This search asks which of 12 crystals of space group I-42m that contain oxygen reaches a formation energy of -3.35 eV/atom, within 0.07 eV/atom. We use LDA in CP2K and calculate one candidate at a time.

Before starting, it helps to look at the volume per atom of the candidates, which earlier calculations have already provided.

| candidate | volume per atom (Å³) |
|---|---|
| TiAl2PbO6 | 9.70 |
| LaSn2O6 | 13.85 |
| Zr3SnO8 | 10.96 |
| LaYSc2O6 | 12.20 |
| Zn2AlAgO4 | 11.72 |
| RbLaSn2O6 | 13.07 |
| KLaTi2O6 | 11.43 |
| LaTi2O6 | 12.32 |
| AlCd2AgO4 | 13.83 |
| Ti2InAgO6 | 10.69 |
| KAg2AsO4 | 14.30 |
| ZrAl2PbO6 | 9.98 |

Among crystals of space group I-42m that contain oxygen, earlier results show that the formation energy is mostly higher when the volume per atom is larger. This guided which candidate we tried. First we calculate RbLaSn2O6, which gives -2.28 eV/atom. This is too high, so we next take a crystal with a smaller volume per atom: Zr3SnO8, whose volume per atom is 10.96 Å³. It gives -3.31 eV/atom. With this result the crystal meets the requirement, and the search stops.